The question was at which pressure the mean nearest-neighbour distance of La2HfPbO6 (R-3) reaches 2.165 Å, within 0.002 Å. I answered it with r2SCAN calculations in VASP. The setup allows runs at 0, 1.5, 3 and 6 GPa, but not at any other setting.

Starting at 6 GPa, the calculation gave 2.151 Å. With the current value too low, and given that pressure usually brings the atoms closer together, the sensible next step was 3 GPa. It produced 2.165 Å. That was close enough, so the search ended after two runs.